Calculations with r2SCAN+rVV10 in VASP 6.6.1 determine at which share of Ag replaced by Li the band gap of AgF (CsCl type) comes to 2.0 eV within 0.2 eV. All calculations use structures that we first relax with PBEsol. The available settings are limited to 0, 50, 75 and 100 %.

The first run, at 75 %, gives 2.4 eV. This is too high, and a single run does not show which way to go, so we add a run at 50 %. It gives 1.3 eV. The search ends without a match. The neighbouring settings 50 % and 75 % bracket the target of 2.0 eV, yet both results lie outside the tolerance. 75 % comes closest, at 2.4 eV, and a straight line between the two results crosses the target near 66 %.